## Screening crystals that contain nickel by minimum optical phonon frequency

I am looking for a crystal among 11 crystals that contain nickel whose minimum optical phonon frequency is 21.7 cm⁻¹, within 5.0 cm⁻¹. Each candidate is calculated in turn with PET-OMat-S in UPET.

For each candidate, the table below lists the volume per atom from earlier calculations.

| candidate | structure | volume per atom (Å³) |
|---|---|---|
| Fe3Ni2Rh | P3m1 | 12.040 |
| NiCu4AgSn2 | R3m | 15.053 |
| Fe4Ni | I4/m | 11.570 |
| MnFe2Ni12Pd | R-3m | 11.341 |
| NiB | NiAs type | 8.524 |
| Co3Ni4Pt | P2/m | 11.486 |
| Co2NiRuSi8 | Pmmm | 13.583 |
| Ni2RuSi6 | P-3m1 | 13.973 |
| Ni2Pd4SiGe2 | Pm | 14.232 |
| Ni3SeO6 | R3 | 10.054 |
| Al3CoNiCu | P3m1 | 12.256 |

Among crystals that contain nickel, the volume per atom and the minimum optical phonon frequency have mostly moved in opposite directions in earlier results: where the volume per atom is larger, the minimum optical phonon frequency is usually lower. The search uses this as a guide.

1. I start with Fe4Ni, which gives 188.2 cm⁻¹.
2. The result is above the target. I turn to a crystal with a larger volume per atom, NiCu4AgSn2 (15.053 Å³), which gives 24.9 cm⁻¹.

With this, the crystal that meets the target of 21.7 cm⁻¹ is found, and the search ends.